Find the strain along [001] under uniaxial stress at which ZrHfPb2O6 (Pmm2) has a uniaxial stress of -0.9 GPa, within 0.2 GPa. The runs use PBE in VASP. We may compute the crystal at -1.6, -0.8, +0.8 and +1.6 % and at no other setting.

The first run, at +1.6 %, gives 1.4 GPa. With the value too high and given that more stretching needs more tensile stress, the search moves to +0.8 %. Result: 0.8 GPa. Drawing a straight line through the last two points puts the target near -1.47 %. We run the nearest setting, -1.6 %, and get -2.3 GPa. The last two runs, joined by a straight line, meet the target at about -0.52 %. At -0.8 %, the nearest setting, the result is -1.0 GPa. This is within the tolerance, and the search stops here, after four runs.